Which of 11 crystals of space group I-42m that contain selenium has a band gap of 2.542 eV, within 0.100 eV? Band gap is calculated one candidate at a time with HSE06 in the unnamed plane-wave code. Before these runs, each structure was relaxed with r2SCAN.

Mean atomic mass is known for all candidates and listed here:

| candidate | mean atomic mass (u) |
|---|---|
| Cu3SbSe4 | 78.5 |
| Mg2GaAgSe4 | 67.8 |
| Cu2AgPSe4 | 72.7 |
| Cu2ZnSnSe4 | 78.4 |
| CdAg2SiSe4 | 84.0 |
| ZnAu2SnSe4 | 111.7 |
| CdAg2GeSe4 | 89.6 |
| BaNa2SiSe4 | 65.9 |
| In4GeSb2Se | 106.8 |
| AlAgHg2Se4 | 106.5 |
| CdAg2SnSe4 | 95.3 |

In earlier results for crystals of space group I-42m that contain selenium, the band gap is mostly smaller when the mean atomic mass is higher. This is used to pick candidates.

1. Beginning with BaNa2SiSe4, the result is 3.173 eV.
2. The result is too high, so Cu2ZnSnSe4 follows, its mean atomic mass higher at 78.4 u. Result 0.617 eV.
3. The last two results, joined by a straight line, reach the target at a mean atomic mass of approximately 69.0 u. The next candidate is therefore Mg2GaAgSe4 (67.8 u), giving 2.488 eV.

This crystal meets the target of 2.542 eV within tolerance. Search ends.